Locating the strain along [001] under uniaxial stress at which ZrHfO4 (I4_1/a) attains a target band gap

For ZrHfO4 (I4_1/a), the strain along [001] under uniaxial stress required for a band gap of 3.91 eV within 0.02 eV is located by successive WC runs in SIESTA. Geometries were taken from a preceding PBEsol relaxation. Calculations are available only at the following settings: -2.4, -1.2, 0, +1.2 and +2.4 %.

The first setting, 0 %, yields 4.18 eV. Since the value is too high and its dependence on the setting is unknown, a second point at +2.4 % is calculated: 4.25 eV. The result moved further from the target, so the setting is reversed to −1.2 %, yielding 4.06 eV. The step went the right way but fell short. A run further on, at −2.4 %, yields 3.91 eV. As this is within tolerance of the target value, no further runs are needed.